# A crystal with a target ionisation energy among films with (100) faces

I searched 12 films with (100) faces for an ionisation energy of 5.88 eV, with a tolerance of 0.10 eV, calculating one candidate at a time with PBEsol in GPAW 26.7.0. Before these calculations, the geometries had already been relaxed with PBE.

For each candidate, the band gap is known from earlier calculations and is shown below.

```json
[
  {"candidate": "SrAgSeF(100)", "crystal structure": "P4/nmm", "film": "4.2 Å", "band gap (eV)": 1.06},
  {"candidate": "ZrHfO4(100)", "crystal structure": "I-4m2", "film": "4.0 Å", "band gap (eV)": 4.42},
  {"candidate": "MgZnF4(100)", "crystal structure": "Cmmm", "film": "13.4 Å", "band gap (eV)": 4.24},
  {"candidate": "LiAg3Cl4(100)", "crystal structure": "C2/m", "film": "6.4 Å", "band gap (eV)": 1.94},
  {"candidate": "HfO2(100)", "crystal structure": "P4_2/nmc", "film": "9.0 Å", "band gap (eV)": 3.13},
  {"candidate": "Al4GaAs2P3(100)", "crystal structure": "Imm2", "film": "7.9 Å", "band gap (eV)": 1.28},
  {"candidate": "AlGa4P5(100)", "crystal structure": "I-4", "film": "17.4 Å", "band gap (eV)": 1.14},
  {"candidate": "AuPS4(100)", "crystal structure": "I-4", "film": "6.6 Å", "band gap (eV)": 0.98},
  {"candidate": "Al6Ga4As5P5(100)", "crystal structure": "–", "film": "8 Å, P at the surface", "band gap (eV)": 1.20},
  {"candidate": "Al3Ga2As5(100)", "crystal structure": "–", "film": "8 Å, As at the surface", "band gap (eV)": 1.12},
  {"candidate": "YTaO4(100)", "crystal structure": "I-4m2", "film": "8.0 Å", "band gap (eV)": 3.51},
  {"candidate": "ZrO2(100)", "crystal structure": "–", "film": "7 Å, O at the surface", "band gap (eV)": 3.43}
]
```

Earlier results for films with (100) faces suggest that the ionisation energy is mostly higher when the band gap is larger. That guided my choice. The first run, on YTaO4(100), gives 6.61 eV. With the value too high, the next candidate is ZrO2(100), with a smaller band gap (3.43 eV). It yields 7.45 eV. That result for ZrO2(100) goes against the trend, so the band gap alone doesn't decide it. I continued from this point. Since the value is too high, the next choice is LiAg3Cl4(100), whose band gap is smaller at 1.94 eV. The result is 5.91 eV. LiAg3Cl4(100) comes out at 5.91 eV, on target. In total I needed three runs.